At which biaxial strain in the (0001) plane does the effective hole mass of WMo3Te7Se (P3m1) reach 1.206 mₑ, within 0.020 mₑ? r2SCAN+rVV10 calculations in the unnamed code answer this. The available settings are -0.75, 0, +0.75 and +1.5 %, and no others.

We start at 0 % and obtain 1.340 mₑ. Since one run cannot tell which way lowers the value, the next run is at +0.75 %, giving 1.193 mₑ. The result is close enough to 1.206 mₑ, and the search ends here. Between the runs, interpolation gives about +0.684 % for a value of exactly 1.206 mₑ.